### Screening crystals that contain hafnium by mean nearest-neighbour distance

Among 12 crystals that contain hafnium, which one reaches a mean nearest-neighbour distance of 2.23 Å, within 0.03 Å? Calculations with LAK in VASP 6.6.1 go through them one at a time. For every candidate, the mean atomic mass is known in advance, as the table shows.

```
candidate  structure  mean atomic mass (u)
HfTiPb2O6       Imm2                 73.68
HfSiO4          Cmmm                 45.10
HfTiSi2O8      I-4m2                 34.21
ZrHf2NbO8      P-42m                 55.76
ZrHfC2        P4/mmm                 73.43
Ba2HfTiO6       Amm2                 59.70
HfO2          rutile                 70.16
HfTi4CrN6       P3m1                 42.17
HfTa2WC4         R3m                 96.53
HfTaV2Ge2       P4mm                101.10
HfNiSi2       P4/mmm                 73.34
ZrHfO4          Cmmm                 55.62
```

Earlier results for crystals that contain hafnium show that those with a higher mean atomic mass mostly have a larger mean nearest-neighbour distance, which helps guide the choice.

We start with HfTiPb2O6. Its mean nearest-neighbour distance comes out at 2.05 Å.

Below target. Next is HfTa2WC4, chosen for its higher mean atomic mass (96.53 u), and it gives 2.24 Å.

This crystal fits the target, and the search ends here.